### Screening of crystals that contain tin for a specified effective electron mass

Among 8 crystals that contain tin, a crystal with an effective electron mass of 0.221 mₑ, within 0.030 mₑ, was sought by calculating the effective electron mass of one candidate after another with AM05 in SIESTA. For each candidate, the band gap had already been calculated. These values are as follows.

<table>
<tr><th>candidate</th><th>band gap (eV)</th></tr>
<tr><td>MgZnSnO4 (Imma)</td><td>0.86</td></tr>
<tr><td>Ti2GeSnO8 (Pmmm)</td><td>1.11</td></tr>
<tr><td>SnSiO4 (Pnc2)</td><td>2.06</td></tr>
<tr><td>Sr2ZrSnS2O4 (I4/m)</td><td>2.23</td></tr>
<tr><td>TiSnPb2O6 (Fm-3m)</td><td>2.49</td></tr>
<tr><td>Si2GeSnO8 (Cmm2)</td><td>1.89</td></tr>
<tr><td>Ba2Hf4SnPbO12 (Pmm2)</td><td>3.19</td></tr>
<tr><td>KTlSnF6 (P3m1)</td><td>4.29</td></tr>
</table>

The choice was guided by earlier results for crystals that contain tin, in which a larger band gap usually accompanied a larger effective electron mass.

The search begins with Ba2Hf4SnPbO12, which gives 1.091 mₑ.

Since the value exceeds the target, the next candidate is MgZnSnO4, whose band gap is smaller at 0.86 eV. Its result is 0.210 mₑ.

This crystal is therefore the one that was sought, and the search ended there.